Tuning the phonon-limited resistivity at 300 K of ZrC (rock salt) by biaxial strain in the (001) plane

The phonon-limited resistivity at 300 K of ZrC (rock salt) is to reach 20.54 μΩ cm, within 0.20 μΩ cm, by choice of the biaxial strain in the (001) plane. Runs use r2SCAN in the unnamed plane-wave code. Runs are possible only at the following settings: 0, +0.75, +1.5 and +2.25 %.

First run at 0 %: 18.14 μΩ cm. Run one, at the limit of the range, gave too low a value, which leaves the settings on one side. Of these, +0.75 % is next and yields 19.16 μΩ cm. A linear estimate through the last two results gives about +1.76 %. Nearest available is +1.5 %: 20.44 μΩ cm. With 20.44 μΩ cm, the run at +1.5 % meets the target after three runs.

Each run described above appears in the following table, in chronological order.

```
strain (%)  resistivity from phonons at 300 K (μΩ cm)
0                                               18.14
0.75                                            19.16
1.5                                             20.44
```